### Which biaxial strain in the (0001) plane gives Si7SnC8 (R3m) the wanted minimum direct gap

Runs with r2SCAN in VASP determine at which biaxial strain in the (0001) plane the minimum direct gap of Si7SnC8 (R3m) equals 2.63 eV, within 0.01 eV. The available runs cover -1, 0, +1 and +2 % and no other settings.

At 0 %, the first calculation yields 2.73 eV.
Too high, and with only one run the right direction is unclear, so we probe -1 %, which returns 2.63 eV.
The result matches the target of 2.63 eV within the tolerance, and the search stops after two runs.